Finding the biaxial strain in the (0001) plane that gives Si3N4 (P31c) a set minimum direct gap

We want the biaxial strain in the (0001) plane at which the minimum direct gap of Si3N4 (P31c) reaches 4.501 eV, within 0.010 eV. PBEsol calculations in VASP answer this. Only a fixed set of settings is available: 0, +0.5, +1 and +1.5 %.

At 0 % the calculation gives 4.604 eV. The first run used a setting at one end of the range and gave a value that is too high. Only settings on one side remain. The next run therefore uses +1 %, which gives 4.407 eV. We draw a straight line through the last two results. It hits the target near +0.52 %. We run at +0.5 %, the closest setting, and get 4.506 eV. We are within the tolerance now, and the search stops after three runs.